We are looking for a crystal among 9 point defects in crystals that contain oxygen whose maximum gap near the Fermi level is 3.699 eV to within 0.100 eV. The maximum gap near the Fermi level is calculated for one candidate after another, using N12 in VASP.

Earlier calculations already give the change in volume per atom of each candidate, as listed in the following table.

| candidate | crystal structure | defect | change in volume (%) |
|---|---|---|---|
| LiNbO3 | R3c | 12.5% Ru | -0.2 |
| WO3 | P6/mmm | 11.1% Ti | 0.5 |
| ZrSiO4 | I4_1/amd | Bi-doped, cell of 48 atoms | 3.8 |
| LaAlO3 | R-3c | Sc-doped, cell of 40 atoms | -0.7 |
| BaSrCa2Sb2O | I4mm | As-doped, cell of 35 atoms | 3.9 |
| TaInO4 | P2/c | Zn-doped, cell of 24 atoms | -1.0 |
| AlAgO2 | Pna2_1 | Ge-doped, cell of 32 atoms | 1.9 |
| BaNiO3 | P6_3mc | Co-doped, cell of 30 atoms | -0.2 |
| InAgO2 | R-3m | Hg-doped, cell of 28 atoms | 1.5 |

For point defects in crystals that contain oxygen, earlier results show that the change in volume per atom and the maximum gap near the Fermi level mostly move in opposite directions, so that a larger change in volume per atom goes with a smaller maximum gap near the Fermi level. We used this trend to pick the next candidate.

We start with Co-doped BaNiO3. Its maximum gap near the Fermi level is 0.837 eV. We need to bring the value up, so the next crystal should have a smaller change in volume per atom. We pick Zn-doped TaInO4 (-1.0 %) and get 3.775 eV. That matches the target of 3.699 eV, and so this crystal is the one sought. The search took two runs in total.